## Finding the share of Co replaced by Ir that gives YCo5 (P6/mmm) a wanted volume per atom

At which share of Co replaced by Ir does the volume per atom of YCo5 (P6/mmm) reach 15.237 Å³, within 0.200 Å³? This is answered with PBEsol calculations in VASP. The available settings are 0, 40, 60, 80 and 100 %. Runs at other values are not possible.

A first calculation at 100 % gives 16.982 Å³.

First run: extreme setting, value too high. Only the settings on one side remain, so 60 % comes next. Result: 15.186 Å³.

The result falls within the tolerance. No further runs are needed.

An interpolation of the runs gives about 61.1 % for exactly 15.237 Å³.